### Tuning the volume per atom of Sc (hcp) through the biaxial strain in the (10-10) plane

To find the biaxial strain in the (10-10) plane at which Sc (hcp) attains a volume per atom of 25.720 Å³, within 0.040 Å³, we performed a series of r2SCAN calculations with VASP. Since runs are possible only at 0, +0.75, +1.5 and +2.25 %, the answer is restricted to these values.

At 0 %, the initial run gives 24.982 Å³. It is known that stretching a crystal usually gives it more volume. As the current result was too low, this pointed to +1.5 % as the next setting, and the run there gave 25.463 Å³.

From a linear estimate through the previous two runs, the target should lie at about +2.30 %. The closest setting that can be used is +2.25 %, and it gives 25.701 Å³. The result is thus within the tolerance, and the search concluded after three runs in total.